**Screening crystals of space group P3m1 for a target maximum zone-centre phonon frequency without LO shift**

We search 11 crystals of space group P3m1 for a maximum zone-centre phonon frequency without LO shift of 187.1 cm⁻¹, allowing 20.0 cm⁻¹. The candidates are calculated one after another with PBE, using VASP 6.6.1.

Earlier calculations give the volume per atom of each candidate, as listed in the table below.

```
candidate  volume per atom (Å³)
Al3BiSbP                 27.757
Mg3Te2Se                 31.805
AlGaB2N4                  8.567
Al2GaP3                  20.861
LaYS3                    25.152
Al2InSb3                 32.205
InCuAgPd                 17.199
Ga3AsPN                  18.668
Hg2AsCl                  32.406
YScBN3                   10.535
AlCuO2                   11.444
```

In crystals of space group P3m1, as earlier results show, the maximum zone-centre phonon frequency without LO shift is mostly lower where the volume per atom is larger. This points to which candidate to take.

1. Our first choice is AlCuO2, and its maximum zone-centre phonon frequency without LO shift is 785.0 cm⁻¹.
2. Too high. A larger volume per atom should help, so the next candidate is Al3BiSbP, with a volume per atom of 27.757 Å³. It gives 401.7 cm⁻¹.
3. To bring the value down, we pick a crystal whose volume per atom is larger: Hg2AsCl, at 32.406 Å³. The result is 182.1 cm⁻¹.

Since this result lies within the tolerance, this crystal is the one sought.